Runs with PBEsol in ABINIT 10.8.3 were used to locate the pressure at which the change in volume per atom of Al2Au (antifluorite) equals −5.91 % to within 0.40 %. We can run the calculations at 4, 8, 12 and 16 GPa and at no other setting.

At 12 GPa, the first calculation gives −8.18 %. This falls short of the target. A second run at 16 GPa is needed to see which way to move, and it gives −10.23 %. Drawing a straight line through the last two results gives roughly 7.6 GPa. The next run is at 8 GPa, the nearest available setting, and gives −5.84 %. This is close enough to −5.91 %, and the search ends after three runs.